## Solution: choosing one of the crystals that contain aluminium by its minimum direct gap

I search 15 crystals that contain aluminium for a minimum direct gap of 4.457 eV, allowing 0.200 eV. One candidate at a time, I compute the minimum direct gap with PW91 in SIESTA. The structures used here had already been relaxed with PBE. Known in advance is the mean atomic mass of each candidate, as follows.

\begin{tabular}{lr}
\hline
candidate & mean atomic mass (u) \\
\hline
Al3GaIn4N8 (Cm) & 45.13 \\
LuSc2AlO6 (R3) & 38.79 \\
AlGa5In2N8 (P3m1) & 44.83 \\
AlSbO4 (P3\_121) & 35.46 \\
Sc2AlInO6 (R3) & 32.77 \\
Al2O3 (Ia-3) & 20.39 \\
Al2BAs3 (P3m1) & 48.26 \\
Al3Ga2Sb3As2 (Cm) & 73.55 \\
Sc2AlGaO6 (R3) & 28.26 \\
AlGa2As3 (Imm2) & 65.20 \\
LaAlO3 (I4/mcm) & 42.78 \\
LaLuAl2O6 (P-3m1) & 46.38 \\
GaAlSb2 (P3m1) & 85.06 \\
SrHfAl2O6 (Imm2) & 41.61 \\
BaHfAl2O6 (Imm2) & 46.58 \\
\hline
\end{tabular}

Earlier results for crystals that contain aluminium show that those with a higher mean atomic mass mostly have a smaller minimum direct gap. I use this to choose the next candidate.

I begin with Al2O3 and get a minimum direct gap of 5.268 eV. Too high. I move to a higher mean atomic mass and choose Sc2AlGaO6 (28.26 u), which gives 4.503 eV. This is the crystal I was looking for, found after two runs.